The question here is at which strain along [1-100] under uniaxial stress the density of TiTe2 (CdI2 type) reaches 6.72 g/cm³, within 0.01 g/cm³. Calculations with PBE+D3(BJ) in VASP 6.6.1 are used to answer it. The available settings are limited to -1.2, 0, +1.2 and +2.4 %, and no runs are possible between or beyond them.

The search begins at 0 %. The result is 6.68 g/cm³. With the result too low, the choice of the next setting follows from the fact that stretching a crystal usually lowers its density. Running -1.2 % gives 6.72 g/cm³. That is within the accepted range of the target, so the search finishes here.